Which of 12 crystals that contain nickel has a mean nearest-neighbour distance of 2.82 Å, within 0.03 Å? Candidates are calculated one after another with PET-OMat-S in UPET. For each candidate, the known mean atomic mass is given in the following table.

| candidate | structure | mean atomic mass (u) |
|---|---|---|
| MnFe2Ni7Pd2 | P4mm | 66 |
| Co3Ni2Ru3 | Pmm2 | 75 |
| YNi3 | Cu3Au type | 66 |
| Mn2Fe2Ni7Pt5 | P2 | 100 |
| In3Ni | C2/m | 101 |
| Ni7CuC2 | P4/mmm | 50 |
| ZnCdNi4O8 | I-4m2 | 39 |
| VNi2Pb | Heusler | 94 |
| TaNbAl4Ni2 | Cm | 62 |
| Ni2IrMoSi4 | Pm | 65 |
| Ni2SiGe | Pmc2_1 | 55 |
| LaAl3Ni | I4mm | 56 |

In choosing among the candidates, use is made of the observation that, for crystals that contain nickel, a higher mean atomic mass mostly goes with a larger mean nearest-neighbour distance. For LaAl3Ni, the first candidate, the mean nearest-neighbour distance comes out as 2.56 Å. Since the value is too low, MnFe2Ni7Pd2 is calculated next for its higher mean atomic mass of 66 u. The result is 2.52 Å. Contrary to the rule of thumb, MnFe2Ni7Pd2 lies further from the target, which shows that the mean atomic mass alone does not decide. The search goes on. Since the value is too low, VNi2Pb is calculated next for its higher mean atomic mass of 94 u. The result is 2.66 Å. The result is too low. In3Ni, whose mean atomic mass is higher at 101 u, follows and gives 2.81 Å. The crystal sought is thus identified after four runs.